SnS (Pnma): choice of share of Sn replaced by Ga for a target lattice parameter a

At what share of Sn replaced by Ga does the lattice parameter a of SnS (Pnma) reach 11.315 Å, within 0.010 Å? Calculations with rev-vdW-DF2 in VASP 6.6.1 answer this. The choice of setting is limited to 0, 6.25, 12.5 and 25 %.

First run: 11.227 Å at 12.5 %. This is too low. One run does not show which way to go, so a second run is made at 25 %. It gives 10.729 Å. Wrong direction. The search switches to 0 %. There the value is 11.313 Å. That is within the allowed distance from 11.315 Å. The search is complete.